Share of Ga replaced by In required for a target density in GaAs (zinc blende)

Search over share of Ga replaced by In for GaAs (zinc blende). Goal: density 5.31 g/cm³ ± 0.01 g/cm³. Each run uses SevenNet-0 in SevenNet 0.13.0. The available settings are limited to 0, 25, 50, 75 and 100 %.

Starting at 25 %, the calculation gives 5.14 g/cm³. Below target, direction not yet known. A second run at 0 % yields 5.05 g/cm³. By a linear estimate the target lies at about 72 %. The next run is at the nearest available setting, 75 %: 5.26 g/cm³. From a straight line through the two latest results, the target is expected near 93 %. At 100 %, the nearest setting available, the result is 5.31 g/cm³. This is within tolerance. The search ends.